# Screening of crystals of space group Fm-3m by volume per atom

Calculations with MS0 in VASP were made, one candidate at a time, to find which of 9 crystals of space group Fm-3m had a volume per atom of 9.75 Å³ within 0.20 Å³.

The table below lists the known mean atomic mass of each candidate.

| candidate | mean atomic mass (u) |
|---|---|
| Ba2InBiO6 | 69.45 |
| Ba2SiGeO6 | 47.14 |
| TaMo3 | 117.20 |
| TiMo3 | 83.93 |
| Ca2SiGeO6 | 27.69 |
| Sr2SiGeO6 | 37.19 |
| VMo3 | 84.70 |
| NbMo3 | 95.19 |
| Ba2ZrPbO6 | 66.91 |

For crystals of space group Fm-3m, a higher mean atomic mass had mostly gone with a larger volume per atom in earlier results, and this was used to decide which candidate to try. TiMo3 came first and gave a volume per atom of 15.52 Å³. The result was too high. Next came Ca2SiGeO6, with a lower mean atomic mass of 27.69 u, which gave 9.79 Å³. This was the crystal that was sought, and the search stopped after two runs.